The question addressed here is at which pressure the mean nearest-neighbour distance of Cu (fcc) reaches 2.549 Å, within 0.002 Å, and it is answered by PBE calculations in GPAW. Calculations are available only at 0, 1.5, 3, 4.5 and 6 GPa, so the answer can be given only in terms of these settings.

The search begins at 0 GPa, where the calculation yields 2.575 Å. The present value is too high. Given that pressure usually brings the atoms closer together, the appropriate step is towards 3 GPa, and the run at that setting returned 2.558 Å. From a straight line through the last two results, the target should be reached at about 4.6 GPa, and the run at the nearest available setting, 4.5 GPa, yields 2.550 Å. This falls within the tolerance around the target of 2.549 Å, so the search closes after three runs.